Biaxial strain in the (0001) plane as a means of setting the mean nearest-neighbour distance of ZrTiS4 (P-3m1)

The question addressed here is what biaxial strain in the (0001) plane gives ZrTiS4 (P-3m1) a mean nearest-neighbour distance of 2.4969 Å, allowing a deviation of 0.0010 Å. It is answered by calculations with CHGNet 0.3.0+D3(BJ) in the chgnet package. Runs can be carried out at -2.4, -1.2, 0, +1.2 and +2.4 % and at no other settings.

The search begins at 0 %, where the result is 2.4912 Å. The result up to this point is too low. Given that stretching a crystal usually moves its atoms apart, the setting +2.4 % is taken next, and it gives 2.5053 Å. Fitting a straight line to the two most recent points suggests about +1.0 %. The closest setting that can be used is +1.2 %, where the result is 2.4975 Å. The run at +1.2 %, giving 2.4975 Å, lies within the tolerance, which ends the search after three runs.